This search determines the strain along [11-20] under uniaxial stress that gives ZrTi5 (P-6m2) a volume per atom of 17.722 Å³ within 0.007 Å³. Each run is a PBEsol calculation in Quantum ESPRESSO. The available settings are limited to 0, +1, +2 and +3 %.

At 0 %, the first calculation gives 17.664 Å³.

The last result is too low. Given that stretching a crystal usually gives it more volume, the search moves to +1 %. This setting yields 17.726 Å³.

The result lies close enough to the target of 17.722 Å³, so no further run is needed.

From interpolation between the calculated points, 17.722 Å³ corresponds to roughly +0.94 %.